Out of 11 crystals of two elements, we want the one with a volume per atom of 20.5 Å³, give or take 0.3 Å³. Each candidate gets its own HSE06 run in the unnamed plane-wave code.

We don't have to calculate the mean atomic mass. It's already known for every candidate:

| candidate | mean atomic mass (u) |
|---|---|
| In5Ag (P4/mmm) | 113.7 |
| MoGe2 (I4/mmm) | 80.4 |
| Al3Ir2 (P-3m1) | 93.1 |
| TaNb3 (Fm-3m) | 114.9 |
| WB2 (P6/mmm) | 68.5 |
| CoMo (CsCl type) | 77.4 |
| Re3Sn (Pm-3n) | 169.3 |
| Ag2Sn (Cmcm) | 111.5 |
| MnO (wurtzite) | 35.5 |
| RuGe (C2/m) | 86.8 |
| IrS2 (rutile) | 85.4 |

In crystals of two elements, earlier results link the two. A higher mean atomic mass mostly means a larger volume per atom. We let that steer the choice.

1. For In5Ag, the volume per atom is 24.8 Å³. That's our starting point.
2. That's above the target. We go for a lower mean atomic mass: MoGe2, with 80.4 u. Result: 14.8 Å³.
3. Linear estimate: a mean atomic mass of about 99.4 u. Closest remaining: Al3Ir2, at 93.1 u. Value: 15.4 Å³.
4. That's below the target. We go for a higher mean atomic mass: Ag2Sn, with 111.5 u. Result: 20.4 Å³.

That matches 20.5 Å³. This is the one. It took four runs.